Search for a target bulk modulus among crystals of four elements

We search 12 crystals of four elements for a bulk modulus of 41.4 GPa, allowing a tolerance of 6.0 GPa. Each candidate is treated individually with UPET 0.3.1 at the PET-OMat-S+D3(BJ) level.

The mean nearest-neighbour distance of each candidate, known from earlier calculations, is listed below.

| candidate | mean nearest-neighbour distance (Å) |
|---|---|
| Ga2In2Se3S (Cm) | 2.5290 |
| In2CuAsTe2 (I-4m2) | 2.6071 |
| CdHg3Te3Se (Cm) | 2.7581 |
| AlGa3In2N6 (P31m) | 1.9555 |
| Y3Sc2InN6 (P2/m) | 2.3220 |
| Sc2AlGaN4 (P4/mmm) | 2.1309 |
| Cs3La3Si2Cl4 (Cc) | 3.0402 |
| ZrTiSe2S2 (P3m1) | 2.5308 |
| Ca2Ti2MnO8 (C2/m) | 1.9743 |
| Ti2BrN2Cl (R3m) | 2.2258 |
| AlGa2In3P6 (P3m1) | 2.4183 |
| Ti2AlNi2P (R3m) | 2.3648 |

Among crystals of four elements, previous calculations indicate that a larger mean nearest-neighbour distance generally accompanies a lower bulk modulus, and the selection is made accordingly. The search starts with Cs3La3Si2Cl4, which gives 20.4 GPa. With the result too low, CdHg3Te3Se is selected for its smaller mean nearest-neighbour distance (2.7581 Å). Its calculated value is 39.3 GPa. This identifies the crystal sought, and no further candidates need to be examined.